## Identifying a crystal with a given bulk modulus among crystals of space group Pmn2_1

Using GFN1-xTB in tblite 0.8.0, we calculated the bulk modulus for one candidate at a time in order to find which of 9 crystals of space group Pmn2_1 reaches 62 GPa within 1 GPa.

For reference, the previously calculated mean nearest-neighbour distance of each candidate is given in the table.

```
candidate    mean nearest-neighbour distance (Å)
Ge7Sn                                     2.5000
Al2AsP                                    2.3847
GaAlP2                                    2.4050
In2AsP                                    2.5904
Al3Ga3As4P2                               2.4110
In3AsP2                                   2.5867
GaInAsP                                   2.4625
B2PN                                      1.6906
GaAlAs2                                   2.4358
```

For crystals of space group Pmn2_1, previous calculations indicate that those with a larger mean nearest-neighbour distance mostly have a lower bulk modulus, and the next candidate was chosen on this basis.

For the first candidate, GaInAsP, the calculation gave 64 GPa. Since the value was too high, Ge7Sn was calculated next, its mean nearest-neighbour distance of 2.5000 Å being larger. The result was 68 GPa. Contrary to the rule of thumb, the value for Ge7Sn lies further from the target, so the mean nearest-neighbour distance is not all that matters. The search was continued. To lower the value, a candidate with a larger mean nearest-neighbour distance was selected. In3AsP2, with 2.5867 Å, gave 62 GPa. This crystal thus satisfies the target of 62 GPa and concludes the search.